Which of 10 films with (0001) faces that contain tin has a surface energy of 1.447 J/m², within 0.050 J/m²? To find out, we run PBEsol calculations in the unnamed plane-wave code, one candidate per run.

Here is the mean nearest-neighbour distance for every candidate, taken from earlier calculations:

| candidate | crystal structure | film | mean nearest-neighbour distance (Å) |
|---|---|---|---|
| Mn3Sn(0001) | P6_3/mmc | 8.5 Å | 2.5148 |
| InAuSn(0001) | R-3m | 15.3 Å | 2.8385 |
| Al2Sn(0001) | P6_222 | 13.0 Å | 2.8732 |
| SnO2(0001) | P3_221 | 10.4 Å | 1.9430 |
| MoSiSn(0001) | P3_212 | 9.3 Å | 2.5573 |
| Mg2PtSn(0001) | P6_3/mmc | 8.4 Å | 2.7117 |
| Fe3Sn(0001) | P6_3/mmc | 6.4 Å | 2.4867 |
| Cu2Sn3(0001) | P6_3/mmc | 12.6 Å | 2.6231 |
| Pt2Sn3(0001) | P6_3/mmc | 13.0 Å | 2.7186 |
| SnPb3(0001) | P6_3/mmc | 8.5 Å | 3.3579 |

We can lean on earlier results here. For films with (0001) faces that contain tin, a larger mean nearest-neighbour distance mostly comes with a lower surface energy. Our first calculation is for Fe3Sn(0001), which comes to 1.678 J/m². That is too high, so a crystal with a larger mean nearest-neighbour distance comes next: Cu2Sn3(0001), with a mean nearest-neighbour distance of 2.6231 Å. It gives 0.748 J/m². Taking a straight line through the last two results, the target lands at a mean nearest-neighbour distance near 2.5206 Å, so we try Mn3Sn(0001), at 2.5148 Å, and get 1.930 J/m². If the change between the last two results were linear, the target would sit at a mean nearest-neighbour distance of about 2.5591 Å. Among those left, MoSiSn(0001) is closest at 2.5573 Å. It gives 1.444 J/m². So this is the crystal we were looking for.